The aim is to identify, from 15 sheets that contain selenium, a crystal whose electron affinity equals 4.666 eV with a tolerance of 0.050 eV. Candidates are calculated one after another with rev-vdW-DF2 in CP2K 2026.2. The crystal structures had previously been relaxed with PBE+D3(BJ).

For each candidate, the band gap is already available from earlier calculations and is reported below.

```
candidate           form  band gap (eV)
BiSbTe2Se   single layer          0.815
WSe2            4 layers          0.989
WMoSe4          2 layers          1.150
ZrHf2Se4S2  single layer          0.559
In3Se2S     single layer          1.606
SrSbSe3     single layer          1.378
HfSe2           2 layers          0.524
Pt2SnSe6        2 layers          0.769
ZrHf2Se6        2 layers          0.371
Hf3Se5S     single layer          0.692
W2Se3S          2 layers          1.308
Pt3SnSe6S2      2 layers          0.638
PtSe2           2 layers          0.225
GaSe            2 layers          1.365
PtSnSe4         2 layers          0.657
```

In the case of sheets that contain selenium, earlier work shows that a larger band gap is largely associated with a smaller electron affinity, and the search is steered accordingly. For the first candidate, WSe2, the calculated electron affinity is 3.956 eV. Since the result lies below the target, the next candidate should have a smaller band gap. The choice is ZrHf2Se6 (0.371 eV), giving 5.327 eV. A linear estimate from the last two results suggests that the target corresponds to a band gap near 0.669 eV. The nearest remaining candidate is PtSnSe4, with 0.657 eV, which yields 4.825 eV. The last two results, joined by a straight line, point to a band gap of about 0.748 eV. Among the candidates left, Pt2SnSe6 is nearest, with 0.769 eV, and gives 4.700 eV. The result agrees with 4.666 eV within the tolerance, so this crystal is the one sought.